Question: which pressure gives FePd (CsCl type) a density of 10.41 g/cm³, within 0.01 g/cm³? It is answered by runs with LDA in GPAW. Only the following settings are available: 0, 1.5, 3 and 4.5 GPa.

A first calculation at 0 GPa yields 10.33 g/cm³. Here the value is too low. It is known that pressure raises the density, so 1.5 GPa is chosen next. The run gives 10.41 g/cm³. The search therefore ends here, after two runs, with a result close enough to 10.41 g/cm³.